Search over biaxial strain in the (001) plane for a target effective hole mass of BiVO4 (I4_1/amd)

Which biaxial strain in the (001) plane gives BiVO4 (I4_1/amd) an effective hole mass of 0.81 mₑ within 0.01 mₑ? Calculations with PBEsol in VASP answer this. Calculations are available only at -2.4, -1.2, 0, +1.2 and +2.4 %.

We start at 0 % and obtain 0.76 mₑ. With the value too low and only one point so far, the next calculation is placed at −2.4 %, which yields 0.67 mₑ.

The last two runs, joined by a straight line, point to about +1.3 %. At +1.2 %, the nearest setting available, the result is 0.80 mₑ. With the result this close to 0.81 mₑ, within the tolerance, no further runs are needed. The search took three runs.